Among 14 crystals that contain cobalt, we search for one with a formation energy of −0.273 eV/atom within 0.030 eV/atom, calculating each candidate separately with PBE in SIESTA.

The table gives the known mean atomic mass of the candidates.

```
candidate    structure  mean atomic mass (u)
CoNiCuPt          Pmmm                    94
Fe2CoNi         P4/mmm                    57
Fe2Co2Ni3Pt       Pmm2                    75
Co3Ni2W2          I4mm                    95
Zn5CoO6           P3m1                    40
Co2CuAg           P4mm                    72
Co2Ni2SiGe       P-6m2                    56
Co2RhIr           R-3m                   103
Al4CoRu           R-3m                    45
Ti3Co3Si2Ge        P-6                    50
CoNi3PdPt3        Pmm2                   116
La2CoCuSb4       P-4m2                   111
CoNiRu2Si8        P2/m                    45
TiNbAl2Co4        R-3m                    54
```

For crystals that contain cobalt, a higher mean atomic mass mostly goes with a higher formation energy, as earlier results show. We use this to choose.

1. A first calculation on Co2CuAg returns 0.214 eV/atom.
2. To bring the value down, Zn5CoO6 is calculated (mean atomic mass 40 u, lower): −1.326 eV/atom.
3. By a straight line through the two latest results, the target lies near a mean atomic mass of 62 u. Trying Fe2CoNi (57 u) gives −0.018 eV/atom.
4. Next, a linear estimate gives a mean atomic mass of about 54 u, and TiNbAl2Co4, with 54 u, is the closest candidate left. It gives −0.520 eV/atom.
5. As the value falls short of the target, the next candidate should have a higher mean atomic mass. This is Co2Ni2SiGe, at 56 u, which gives −0.255 eV/atom.

This is the crystal we were looking for, so the search ends.